### Selecting among crystals that contain sulfur by minimum direct gap

Among 8 crystals that contain sulfur, one with a minimum direct gap of 1.30 eV, to within 0.04 eV, is sought. Each candidate is calculated in turn with SG4 in VASP. The table lists the formation energy of each candidate from earlier calculations.

| candidate | structure | formation energy (eV/atom) |
|---|---|---|
| Ba2HfSe2S2 | I4/mmm | -1.89 |
| AlCuSeS | I2_12_12_1 | -0.65 |
| AlInS2 | C2/c | -0.72 |
| AlAgSeS | I2_12_12_1 | -0.60 |
| AlCuS2 | Pmn2_1 | -0.67 |
| AlAuSeS | I2_12_12_1 | -0.45 |
| AlAgS2 | P-4m2 | -0.65 |
| Ga3CuP2S2 | P-4m2 | -0.45 |

For crystals that contain sulfur, earlier results link the formation energy to the minimum direct gap: where the formation energy is higher, the minimum direct gap is mostly larger. The choice of candidates follows this. First, AlAgSeS is calculated: 1.52 eV. Since the value is above the target, AlCuS2 is chosen for its lower formation energy of -0.67 eV/atom. Its result is 0.40 eV. With the value too low, the next candidate is AlCuSeS, with a higher formation energy (-0.65 eV/atom). It yields 1.32 eV. This crystal meets the target of 1.30 eV, so the search stops here.